At what biaxial strain in the (010) plane does TiVN2 (Pmm2) have a density of 5.74 g/cm³, to within 0.02 g/cm³? I find out with calculations in GPAW, using PBEsol. Calculations can be done at -1, 0, +1 and +2 % and at no other settings.

The run at 0 % comes first and gives 5.86 g/cm³.

The value so far is too high. Since stretching a crystal usually lowers its density, I move to +1 %, which gives 5.77 g/cm³.

That moved toward the target without reaching it. I continue in the same direction to +2 % and get 5.69 g/cm³.

Since the settings +1 % and +2 % are adjacent and bracket 5.74 g/cm³ without either coming within the tolerance, no setting satisfies the target. I take +1 %, with 5.77 g/cm³, as the closest result. Linear interpolation between the two suggests about +1.4 %.